Calculations with SevenNet-l3i5 in SevenNet are used to find the biaxial strain in the (010) plane at which TiTa2NbC4 (Cm) has a strain normal to the plane of -1.164 %, to within 0.200 %. The choice is limited to -3, -1.5, +1.5 and +3 %, because runs were possible only at these settings.

A first run at -1.5 % results in 1.133 %. Up to this point the value was too high. It is known that a crystal that is stretched in a plane usually gets thinner across it, so the search moved to +3 % and obtained -2.016 %. The last two runs give a linear estimate of about +1.8 %. The nearest setting to this is +1.5 %, where the result is -1.047 %. The result lies close enough to -1.164 % to count as a match, and the search stopped here.